# Target maximum gap near the Fermi level in germanium-doped crystals: a candidate search

The search is for a crystal among 13 germanium-doped crystals whose maximum gap near the Fermi level is 0.93 eV within 0.04 eV. Calculations with PBE+D3(BJ) in VASP 6.6.1 are done for one candidate at a time.

From earlier calculations, distance to the site's neighbours is available for every candidate and is given in the table below.

```
candidate    crystal structure                                                                 defect  mean distance to neighbours (Å)
Sb2Se3                    Pnma                                             Ge-doped, cell of 40 atoms                            2.848
Al3Tl3TeSe5                 Cm                                             Ge-doped, cell of 36 atoms                            2.710
SbPO4                   P2_1/m                                             Ge-doped, cell of 24 atoms                            1.770
AlBPN                    P-6m2                                             Ge-doped, cell of 36 atoms                            1.829
Al3NO3                    R-3m                                             Ge-doped, cell of 28 atoms                            2.254
Al4Te2SeS                 P3m1                                             Ge-doped, cell of 32 atoms                            2.542
Bi2Sb2Te3S3                R3m                                             Ge-doped, cell of 30 atoms                            2.830
Al2SeS                     R3m                                             Ge-doped, cell of 28 atoms                            2.464
GaS                   P6_3/mmc  Ge-doped, −2.25% biaxial strain in the (0001) plane, cell of 32 atoms                            2.419
Bi2TeSe2                  R-3m                                             Ge-doped, cell of 35 atoms                            2.898
Al4TeSeS2                 P3m1                                             Ge-doped, cell of 32 atoms                            2.600
BiSbS2I2                Pmc2_1                                             Ge-doped, cell of 24 atoms                            2.416
BiSCl                     Pnma                                             Ge-doped, cell of 24 atoms                            2.675
```

Earlier results for germanium-doped crystals indicate that those with a larger distance to the site's neighbours mostly have a smaller maximum gap near the Fermi level, and the choice was guided by this.

For Ge-doped SbPO4, taken as the first candidate, 3.45 eV is obtained.

This is too high, so a crystal with a larger distance to the site's neighbours is taken next: Ge-doped Sb2Se3, with a distance to the site's neighbours of 2.848 Å. It gives 0.70 eV.

A straight line through the last two results puts the target at a distance to the site's neighbours of about 2.758 Å. Of the remaining candidates, Ge-doped Al3Tl3TeSe5 comes nearest (2.710 Å), and it gives 0.39 eV.

Contrary to the rule of thumb, Ge-doped Al3Tl3TeSe5 moved the result away from the target. Distance to the site's neighbours alone does not decide the outcome, and the search goes on. To bring the result up, Ge-doped GaS was tried, having a smaller distance to the site's neighbours of 2.419 Å. It gives 0.93 eV.

The result lies within tolerance, so this is the crystal being searched for.